We want to find the pressure that brings the density of Ge4Te3Se (C2/m) to 6.6 g/cm³, give or take 0.1 g/cm³, using r2SCAN in VASP. Runs can be done at 0, 2, 4 and 8 GPa, but not at any setting in between or beyond.

At 8 GPa, the first result is 6.9 g/cm³. The value we have is too high, and we know that pressure raises the density. That points us to 4 GPa. This run gives 6.5 g/cm³. That falls close enough to 6.6 g/cm³, and the search is done. Interpolation between the runs places exactly 6.6 g/cm³ at about 5.00 GPa.